### Matching a wanted change in volume per atom for AlB3N4 (Imm2) by adjusting the pressure

We want the pressure at which AlB3N4 (Imm2) has a change in volume per atom of −11.6 %, to within 0.4 %. The runs use PBE+D3(BJ) in VASP. The available settings are 2, 4, 6 and 8 GPa. There are no runs at any other setting.

We start at 8 GPa. That gives −13.9 %.

Too low at an extreme setting means the search can only move one way. The next run uses 6 GPa and returns −11.7 %.

Inside the tolerance. The search finishes after two runs.